**Picking a crystal from crystals of three elements by its shear modulus**

Which of these 12 crystals of three elements has a shear modulus of 36.0 GPa, within 5.0 GPa? I calculated the shear modulus with PET-MAD-S 1.6 in UPET, one candidate at a time. For each candidate, the mean nearest-neighbour distance from earlier calculations is as follows.

| candidate | structure | mean nearest-neighbour distance (Å) |
|---|---|---|
| ScBN2 | P4/mmm | 2.1042 |
| Nb6BiSb | Pm-3 | 2.7082 |
| Y2Br3Cl3 | Pm | 2.7857 |
| ScZnAu | P6_3/mmc | 2.7090 |
| Mg5Cd3S8 | Cmm2 | 2.4680 |
| ZrHf4N5 | R-3m | 2.2586 |
| Zn6Sb3As | R-3m | 2.5895 |
| Cs4SeS4 | P-43m | 2.8898 |
| CaAg2S2 | P-3m1 | 2.6772 |
| TiGa6W | C2/m | 2.6371 |
| HfTaSi4 | P2_1/m | 2.5278 |
| Si6SnPb | R3m | 2.4532 |

I chose the next candidate using a trend from earlier results for crystals of three elements: where the mean nearest-neighbour distance is larger, the shear modulus is mostly lower.

I began with HfTaSi4 and got 91.3 GPa. That is too high, so next is a crystal with a larger mean nearest-neighbour distance: Y2Br3Cl3, with 2.7857 Å. It gives 11.5 GPa. By a straight line through the two latest results, the target lies near a mean nearest-neighbour distance of 2.7065 Å. So next is Nb6BiSb, at 2.7082 Å: 81.5 GPa. From a linear estimate over the last two runs, the mean nearest-neighbour distance should be about 2.7586 Å. The closest remaining candidate is ScZnAu at 2.7090 Å, which gives 36.4 GPa. This crystal fits the target within the tolerance, and I stopped the search after four runs.